**Selecting from crystals of space group Cm that contain nitrogen by Young's modulus**

The Young's modulus is to be 277 GPa, within 8 GPa, for one of 12 crystals of space group Cm that contain nitrogen. Candidates are calculated singly with SevenNet-0, using SevenNet 0.13.0.

From earlier calculations, the formation energies of the candidates are as follows.

```
candidate     formation energy (eV/atom)
Sc2AlGaN4                         −1.269
AlGa2In3N6                        −0.311
Al3GaIn2P3N3                      −0.409
Al6PN5                            −1.106
YAl2Ga2InN6                       −0.754
Al4In4P7N                         −0.362
YSc4Al2N7                         −1.617
Hf8C3N3                           −1.232
HfTa3Nb2N6                        −1.172
ZrSiN2O                           −1.718
AlIn5As3N3                        −0.058
YAl3In2N6                         −0.859
```

For crystals of space group Cm that contain nitrogen, earlier results show the Young's modulus is mostly lower where the formation energy is higher. That points the way.

Candidate 1 is YAl2Ga2InN6, with a Young's modulus of 161 GPa. The result is too low, so a crystal with a lower formation energy comes next: YSc4Al2N7, with a formation energy of −1.617 eV/atom. It gives 270 GPa. That is close enough to the target, so this crystal is the answer.